### WMoC2 (Pmm2): setting lattice parameter b by share of C replaced by B

This search looks for the share of C replaced by B at which the lattice parameter b of WMoC2 (Pmm2) comes to 2.907 Å, to within 0.001 Å. PBEsol calculations, run in GPAW. Runs are possible only at 0, 6.25, 12.5 and 25 %.

Run 1: 0 %, result 2.895 Å. Run one sat at the edge of the available settings and came out too low. With one side left to search, 12.5 % is next. Result: 2.904 Å. Still short of the target. Further on, at 25 %: 2.907 Å. The target is met within tolerance after three runs. No further runs.

The table gives all runs described here, in chronological order.

```
share replaced (%)	b (Å)
0	2.895
12.5	2.904
25	2.907
```